The target is a minimum direct gap of 5.44 eV for CaClF (P4/nmm), to within 0.01 eV. Runs with PBEsol in Quantum ESPRESSO 7.5 at different values of the pressure are used to locate it. We were able to run the calculations at 0, 2.5, 5 and 10 GPa, and at no other settings.

We begin at 5 GPa, which yields 5.38 eV. That result is too low. To see which direction raises it, a second run is made at 2.5 GPa, giving 5.44 eV. This is within the tolerance of the target, so the search ends here.